Selecting a crystal by density from among crystals of two elements

Which of the 13 crystals of two elements has a density of 7.42 g/cm³, to within 0.20 g/cm³? The density is calculated for one candidate at a time with BP86 in GPAW 26.7.0. Below, the candidates are listed together with their mean atomic mass, which is known beforehand.

\begin{tabular}{lrr}
\hline
candidate & structure & mean atomic mass (u) \\
\hline
SiC & P6\_3mc & 20 \\
InAs & wurtzite & 95 \\
SrAl4 & I4/mmm & 39 \\
SiC & wurtzite & 20 \\
GaP & wurtzite & 50 \\
AlN & wurtzite & 20 \\
PtTe2 & CdI2 type & 150 \\
MoTe2 & P6\_3/mmc & 117 \\
GaAs & wurtzite & 72 \\
CdS & wurtzite & 72 \\
ZnO & wurtzite & 41 \\
TaS2 & CdI2 type & 82 \\
TiO2 & P4\_2/mnm & 27 \\
\hline
\end{tabular}

Among crystals of two elements, a higher mean atomic mass has mostly gone with a higher density in earlier results. The search uses this to decide which candidate to try.

For the first candidate, AlN, the result is 3.18 g/cm³.

The result lies below the target. We therefore move to a higher mean atomic mass and try MoTe2 (117 u), which gives 6.96 g/cm³.

Too low. The next choice is PtTe2, whose mean atomic mass of 150 u is higher, and it yields 9.52 g/cm³.

After three runs, the workflow stops without finding a suitable crystal. The rule that guided the search, taken together with the values obtained, places the required mean atomic mass between 117 u and 150 u. No untried candidate lies within that interval. The nearest value came from MoTe2, with 6.96 g/cm³.